The aim here is to find the biaxial strain in the (001) plane at which Si2GeO6 (C2) has a band gap of 4.36 eV, within 0.01 eV, using PBEsol calculations in CP2K. The crystal structures were relaxed beforehand with PBE. The permitted settings are fixed at 0, +0.8, +1.6 and +2.4 %, and no other values can be requested.

The first run, at +1.6 %, gives 4.39 eV. Too high. A single run cannot indicate the direction of change, so we try +0.8 % next, which gives 4.42 eV. A straight line through the last two runs reaches the target at about +2.40 %. The nearest available setting is +2.4 %, which gives 4.36 eV. The result is close enough to 4.36 eV, and the search stops here after three runs.